# Search over share of C replaced by Si for the mean nearest-neighbour distance of NbC (rock salt)

Target: a mean nearest-neighbour distance of 2.4313 Å for NbC (rock salt), to within 0.0200 Å. Variable: share of C replaced by Si. Calculations: PBE, VASP 6.6.1. Calculations are available only at 0, 50, 75 and 100 %.

Starting at 100 %, the value obtained is 2.5729 Å.

Run 1 was placed at a boundary setting and returned a value above the target. All remaining candidates lie on one side of it. The next run, at 75 %, returned 2.5003 Å.

The straight line through the previous two results meets the target at roughly 51 %, so the next run is at 50 %, the closest setting available. It gives 2.4176 Å.

This meets the target within the tolerance. No further runs were made.